### Biaxial strain in the (0001) plane and the volume per atom of CuPb4Se4S4 (R3m)

At which biaxial strain in the (0001) plane does the volume per atom of CuPb4Se4S4 (R3m) reach 27.35 Å³, within 0.06 Å³? Calculations with PET-MAD-S 1.6 in UPET answer this. Only the settings -1.2, 0, +1.2 and +2.4 % are available for runs.

First, a run at 0 %. It gives 26.57 Å³. A value that is too low calls for a change of setting. Since stretching a crystal usually gives it more volume, the change went toward +1.2 %. This gave 26.95 Å³. A linear estimate from the last two runs points to about +2.5 %. We run the closest setting, +2.4 %, and get 27.31 Å³. This matches the target within the tolerance, so the search ends after three runs.

The table shows the full set of runs in their original order.

| strain (%) | volume per atom (Å³) |
|---|---|
| 0 | 26.57 |
| 1.2 | 26.95 |
| 2.4 | 27.31 |